### The pressure required for a prescribed lattice parameter b in Sr2TiSnO6 (Pmm2)

I ask at which pressure the lattice parameter b of Sr2TiSnO6 (Pmm2) reaches 7.8375 Å, within 0.0050 Å, and answer this with r2SCAN+D3(BJ)-ATM calculations in the unnamed code. The settings available to me were 0, 2.5, 5 and 7.5 GPa, and I have no results in between.

I start at 0 GPa and obtain 7.9261 Å. At this point my result was too high. It is known that pressure usually shortens the lattice parameters, so the next setting I chose was 5 GPa, and it yielded 7.8638 Å.

A straight line through the last two runs reaches the target at about 7.1 GPa. The nearest available setting is 7.5 GPa, which gives 7.8348 Å. This matches the target of 7.8375 Å within the tolerance, so I stopped the search after three runs.